# Strain along [010] under uniaxial stress needed for a chosen density in OsP2 (Pnnm)

Which strain along [010] under uniaxial stress brings the density of OsP2 (Pnnm) to 9.380 g/cm³? We accept results within 0.008 g/cm³. Each run is done with CP2K at the PBE level. Runs are only possible at -0.8, 0, +0.8 and +1.6 %.

Run 1 is at 0 % and gives 9.334 g/cm³. The last result is too low. The relevant physics is that stretching a crystal usually lowers its density. −0.8 % lies on the side this suggests. Its result is 9.384 g/cm³. That is close enough to 9.380 g/cm³. We stop after two runs.